The task: find, among 12 films that contain cadmium, one with an ionisation energy of 4.6 eV, to within 0.1 eV. Each candidate is calculated separately with r2SCAN in VASP 6.6.1. The structures used here come from an earlier relaxation with PBEsol. The table lists the band gap for each candidate. These values come from earlier calculations.

```
candidate            crystal structure                    film  band gap (eV)
ZnCdHgSe3(11-20)                  P3m1                  10.5 Å           1.35
MgCdTeS(11-20)                     R3m                   8.6 Å           2.34
CdHgTeS(11-20)                    P3m1                   8.7 Å           1.59
Cd2HgTe2Se(11-20)                 P3m1                   4.5 Å           2.05
Rb2CdCl4(100)                   I4/mmm                   5.2 Å           4.26
CdHgSeS(11-20)                     R3m                   8.5 Å           1.35
Zn5Cd3Hg2O10(11-20)                  –  8 Å, Hg at the surface           1.39
CdO(11-20)                    wurtzite                   9.1 Å           0.88
CdSb(001)                         Pbca                  17.1 Å           0.70
Zn3CdHgSe5(100)                   Imm2                   6.2 Å           1.60
Cd5SeS4(11-20)                     R3m                   6.2 Å           2.12
CdGeAs2(110)                     I-42d                   8.4 Å           0.73
```

In films that contain cadmium, band gap and ionisation energy mostly rise together: a larger band gap goes with a higher ionisation energy. Earlier results show this, and we use it here. We calculate ZnCdHgSe3(11-20) first. It gives 5.8 eV. Above the target. Next candidate: CdSb(001), with a smaller band gap of 0.70 eV. Result: 4.6 eV. So the search ends with this crystal, close enough to 4.6 eV.